The question for SrZrN2 (R-3m) is which biaxial strain in the (0001) plane gives a volume per atom of 15.32 Å³ within 0.04 Å³. Runs with HSE06 in VASP settle it. Runs are possible only at 0, +1.2, +2.4 and +3.6 %, so the answer is limited to these settings.

The first run, at 0 %, gives 14.46 Å³. Setting +2.4 % is tried next and gives 15.02 Å³. The choice follows from the last result being too low, since stretching a crystal usually gives it more volume. The straight line through the last two results meets the target at roughly +3.7 %. Running at the nearest setting, +3.6 %, gives 15.30 Å³. With this, the target is met and the search is complete.